## Finding the biaxial strain in the (11-20) plane at which AlGaAsP (R3m) reaches a target in-plane stress

Target: an in-plane stress of −1.31 GPa ± 0.10 GPa for AlGaAsP (R3m). Runs with GFN1-xTB in tblite vary the biaxial strain in the (11-20) plane until the target is met. Runs are possible only at -1, -0.5, +0.5 and +1 %.

The first run, at +1 %, gives 1.23 GPa. The value so far is too high. Since more stretching needs more tensile stress, the next run uses +0.5 %. It gives 0.63 GPa. A linear estimate places the target at about −1.12 %. Since −1 % is the nearest available setting, the next run uses it and gives −1.33 GPa. The value falls within the tolerance. No further run is needed.